The aim is to find the number of layers at which MoSe2 (P6_3/mmc) has an electron affinity of 4.254 eV to within 0.020 eV, using LDA in Quantum ESPRESSO. The crystal structures had been relaxed beforehand with PBE+D3(BJ). Calculations can only be run at the following settings: 1, 2, 3 and 5 layers.

The first run, at 3 layers, gives 4.343 eV. Too high, but a single run gives no direction, so we added a run at 5 layers. It gives 4.408 eV. The result moved away from the target, so the next run is at 1 layer, in the opposite direction, giving 3.995 eV. The target is enclosed by 1 layer and 3 layers. A run at 2 layers, between them, yields 4.245 eV. That meets the tolerance, and the search finishes after four runs.